At which share of Se replaced by S does the density of BeSe (zinc blende) reach 2.357 g/cm³, within 0.090 g/cm³? We answer this with PET-OMat-S calculations in UPET 0.3.1. We pick the answer from 0, 25, 50, 75 and 100 %, because those are the only settings we can run.

Our first run uses 25 % and returns 3.810 g/cm³.
The value is too high. With only one run we cannot tell the direction, so a second run at 0 % follows and gives 4.206 g/cm³.
The last step moves the result in the wrong direction. We turn back to 75 % and get 2.887 g/cm³.
Since the last step helps but is too small, we go on to 100 % and obtain 2.351 g/cm³.
With this result inside the tolerance, the search is complete.